Which biaxial strain in the (001) plane gives Ir (fcc) a mean nearest-neighbour distance of 2.707 Å, within 0.004 Å? Runs with optB88-vdW in SIESTA 5.4.2 are carried out until this is settled. Calculations can be carried out only at the following settings: -3, -1.5, 0, +1.5 and +3 %.

Starting at +3 %, the value comes out as 2.752 Å. It is known that stretching a crystal usually moves its atoms apart. With the present value too high, the search therefore continues with 0 %, and the result is 2.745 Å. Since the previous step did not go far enough, the search continues at -1.5 %, with the result 2.705 Å. The search ends here after three runs: -1.5 % gives 2.705 Å, which meets the target. If one interpolates between the runs, the value 2.707 Å itself corresponds to a setting of about -1.43 %.

The following table records each of the preceding runs, arranged in the order in which they were made.

<table>
<tr><th>strain (%)</th><th>mean nearest-neighbour distance (Å)</th></tr>
<tr><td>3</td><td>2.752</td></tr>
<tr><td>0</td><td>2.745</td></tr>
<tr><td>-1.5</td><td>2.705</td></tr>
</table>